The goal is a mean nearest-neighbour distance of 2.3951 Å for Zn4TeSe2S (Pmm2), with a tolerance of 0.0020 Å. We vary the pressure and calculate each case with PBEsol in VASP. The available settings are limited to 0, 1, 2 and 4 GPa. Other settings cannot be computed.

We start at 0 GPa. The result is 2.4071 Å. Here the result is too high. Since pressure usually brings the atoms closer together, we can tell where to look rather than guess. The next run uses 2 GPa, and it yields 2.3841 Å.

Drawing a straight line through the last two results, we expect the target near 1.0 GPa. We run at 1 GPa, the closest setting available, and obtain 2.3951 Å. This meets the target of 2.3951 Å within the tolerance. The search took three runs.